Reaching a chosen strain normal to the plane in Pd4Se (P-42_1c) by adjusting the biaxial strain in the (001) plane

We determine the biaxial strain in the (001) plane at which the strain normal to the plane of Pd4Se (P-42_1c) reaches -1.376 % within 0.100 %, using r2SCAN calculations in VASP. Runs are available at -1, -0.5, +0.5 and +1 % and at no intermediate values.

Initially, at -0.5 %, the value is 0.744 %. Because a crystal that is stretched in a plane usually gets thinner across it, a result that is too high points to +1 % as the next setting. This run gives -1.325 %. This lies within the tolerance of the target, so the search ends after two runs.